## A wanted volume per atom for TiO2 (C2/m): finding the right strain along [010] under uniaxial stress

At which strain along [010] under uniaxial stress does the volume per atom of TiO2 (C2/m) come to 11.80 Å³, within 0.01 Å³? This is found out here by a series of calculations with PET-OMAD-S, carried out in UPET. For this question, the settings at which runs can be carried out are -2, -1, 0, +1 and +2 %, and no others.

To begin with, a calculation is made at +1 %. It gives 11.84 Å³. A value that is too high has been obtained. As stretching a crystal usually gives it more volume, the next run is made at −1 %. This run yields 11.75 Å³. If a straight line is drawn through the last two results, the target is reached at about +0.1 %. The run is made at the nearest available setting, 0 %, and gives 11.79 Å³. The target is therefore met within the tolerance, and the search ends here after three runs.